Which biaxial strain in the (001) plane gives Sc5InN6 (C2/m) a volume per atom of 11.522 Å³? We accept results within 0.030 Å³. The calculations use UPET with PET-MAD-S 1.6+D3(BJ). We can only run the calculation at 0, +1, +2 and +3 %. No other settings are available.

The first setting is 0 %. It gives 11.361 Å³. So far the result is too low. Because stretching a crystal usually gives it more volume, the next setting is +1 %. It gives 11.527 Å³. This meets the target. The search is over after two runs. If we interpolate between the runs, we get 11.522 Å³ exactly at about +0.97 %.